I look among 9 single layers for one with an electron affinity of 4.9 eV, to within 0.1 eV. Each candidate is calculated in turn with HSE06 in VASP. The geometries come from an earlier relaxation with PBEsol. For each candidate the band gap is already known from earlier calculations, as follows.

```
candidate	band gap (eV)
ScBiTe2Se	1.306
Bi6Te6SeS2	1.513
WMo2Te2S4	2.055
GeSnBi4Se8	0.890
ZrHfSe2S2	1.164
CrOF	4.099
Sn2BrN	0.817
TiPtSe2S2	0.795
NiCl2O8	5.508
```

In earlier results for single layers, band gaps and electron affinities mostly move in opposite directions, a larger band gap with a smaller electron affinity. That guides which candidate I try.

The first crystal I calculate is ScBiTe2Se, with an electron affinity of 4.4 eV.

Below target, so I go to TiPtSe2S2, with a smaller band gap of 0.795 eV, and get 4.9 eV.

This crystal meets the target of 4.9 eV, and the search is over.